The question here is which of the 12 crystals of space group I-42m that contain tellurium comes to an elastic constant C13 of 42 GPa, to within 1 GPa. Calculations are done one candidate at a time, with PBEsol in VASP.

Earlier calculations give the following values of formation energy for the candidates:

| candidate | formation energy (eV/atom) |
|---|---|
| Mg2AlAuTe4 | -0.515 |
| Li2HgSiTe4 | -0.417 |
| CdAg2SnTe4 | -0.156 |
| Mg2AlCuTe4 | -0.534 |
| Zn2AlAuTe4 | -0.317 |
| NbCu3Te4 | -0.013 |
| In4GeSb2Te | -0.085 |
| Mg2AlAgTe4 | -0.553 |
| ZnCu2GeTe4 | -0.141 |
| Au2HgSiTe4 | -0.026 |
| Rb2HgSnTe4 | -0.552 |
| AlAgHg2Te4 | -0.218 |

Earlier work on crystals of space group I-42m that contain tellurium suggests that their formation energies and elastic constants C13 mostly rise together, a higher formation energy going with a higher elastic constant C13. That guided the selection here.

The first candidate is Rb2HgSnTe4, with an elastic constant C13 of 8 GPa.

With the result too low, the next choice is NbCu3Te4, which has a higher formation energy (-0.013 eV/atom). The calculation gives 55 GPa.

Draw a straight line through the last two results. It reaches the target near a formation energy of -0.162 eV/atom. The closest remaining candidate is CdAg2SnTe4 (-0.156 eV/atom), and it gives 39 GPa.

On a linear estimate the target corresponds to a formation energy of about -0.129 eV/atom. Among those left, ZnCu2GeTe4 lies closest with -0.141 eV/atom. Its result is 46 GPa.

The search ended without a match. On the results gathered and the rule that guided the search, the wanted crystal should have a formation energy between -0.156 eV/atom and -0.141 eV/atom, but none of the untried candidates falls in that range. The closest result was that of CdAg2SnTe4, at 39 GPa.